The volume per atom of crystals that contain titanium and the choice of a crystal

The task is to find which of 13 crystals that contain titanium has a volume per atom of 11.1 Å³, within 0.5 Å³. The volume per atom is calculated with LDA in VASP 6.6.1, one candidate at a time.

The table below gives the mean atomic mass of each candidate, which is known beforehand.

```
candidate	structure	mean atomic mass (u)
Zr3TiO8	Pm-3m	37
NaTiSe3	cubic perovskite	62
Ti3C2	P6_3/mmc	34
TiTe	rock salt	88
TiCd	P4/nmm	80
TiSi2	Fddd	35
Ti3Ta	Fm-3m	81
TiSi	Cmmm	38
NaTiTe3	cubic perovskite	91
Ti3In	Fm-3m	65
NaTiO3	cubic perovskite	24
CaTiO3	cubic perovskite	27
NaTiS3	cubic perovskite	33
```

Earlier results for crystals that contain titanium show that those with a higher mean atomic mass mostly have a larger volume per atom. This guides the choice of the next candidate. We begin with TiCd and obtain 17.6 Å³. Since the value is too high, the next candidate is NaTiSe3, with a lower mean atomic mass of 62 u. Its result is 23.4 Å³. With NaTiSe3 the value moved the wrong way. The mean atomic mass guides the search, but it does not decide everything, and we carry on. To bring the value down, we move to a lower mean atomic mass and take NaTiO3, at 24 u. The calculation gives 11.1 Å³. With this, the crystal that matches the target of 11.1 Å³ has been found.